**Matching a wanted band gap within crystals of three elements: a computational search**

We search 14 crystals of three elements for one with a band gap of 4.01 eV (to within 0.20 eV), calculating candidates one by one with PBEsol+DMFT in w2dynamics 1.1.5 on the bands of Quantum ESPRESSO 7.5. Before the calculations, the structures were relaxed using HSE06. The DMFT results are for the paramagnetic state at 600 K. We list the known mean atomic mass for each candidate here.

```
candidate              mean atomic mass (u)
TiZnO3 (R3c)                           32.2
Mn3CdTe4 (P-43m)                       98.5
Zr3TiO8 (I-42m)                        37.5
TiPtGe (half-Heusler)                 105.2
RhSbSe (P2_13)                        101.2
NbAlO4 (C2/m)                          30.6
Mg2NiO3 (Immm)                         25.9
NiMoO4 (Cmcm)                          36.4
NbInO4 (P2/c)                          45.3
MgNiO3 (R-3)                           26.2
SrNiO3 (P6_3mc)                        38.9
Y2NiO4 (I4/mmm)                        42.9
TiNiGe (half-Heusler)                  59.7
Sr3NiO4 (Pm-3m)                        48.2
```

Since earlier results for crystals of three elements mostly pair a higher mean atomic mass with a smaller band gap, we choose candidates accordingly. Our first calculation, for Mn3CdTe4, yields 1.68 eV. The result is below the target. Next is TiNiGe, with a lower mean atomic mass of 59.7 u, giving 0.53 eV. The result for TiNiGe breaks the rule of thumb, a reminder that the mean atomic mass is not the only factor. The search continues. Since the value falls short, we try Mg2NiO3, whose mean atomic mass is lower at 25.9 u. It gives 5.37 eV. Drawing a straight line through the latest two results gives a mean atomic mass of about 35.4 u. We calculate NiMoO4 (36.4 u) and obtain 3.56 eV. A straight line through the last two results puts the target at a mean atomic mass of about 33.8 u. The closest remaining candidate is TiZnO3 (32.2 u), which gives 3.98 eV. The search ends here, since this crystal is the one that matches 4.01 eV.